Which of the crystals of three elements meets a target effective electron mass?

Which of 14 crystals of three elements has an effective electron mass of 0.663 mₑ, within 0.030 mₑ? To answer this, the effective electron mass is calculated candidate by candidate at the r2SCAN+D4 level using VASP.

The band gap of each candidate, known from earlier calculations, is listed below.

| candidate | structure | band gap (eV) |
|---|---|---|
| LiHO | P4/nmm | 5.006 |
| MgZn3S4 | P3m1 | 2.922 |
| NaInCl4 | P3m1 | 0.767 |
| Cd3H4O5 | P-3m1 | 1.426 |
| BiSbSe3 | R3m | 0.425 |
| LaClO | P4/nmm | 4.571 |
| LiBiO2 | P4mm | 1.825 |
| Zn2NCl | P3m1 | 0.319 |
| BiSbTe3 | P2/m | 0.510 |
| InSbSe3 | R3m | 0.685 |
| BiSI | Pnma | 2.122 |
| Al4CO4 | Cmc2_1 | 4.378 |
| Ag3AsO3 | R3c | 2.103 |
| Al2Ga3P5 | R3m | 1.780 |

Earlier results for crystals of three elements indicate that those with a larger band gap mostly also have a larger effective electron mass, and this trend guides the choice of candidates.

The search starts with MgZn3S4, yielding 0.211 mₑ. Since the result lies below the target, the next candidate should have a larger band gap. The choice is LiHO (5.006 eV), giving 0.674 mₑ. This crystal thus satisfies the target, and the search ends after two runs in total.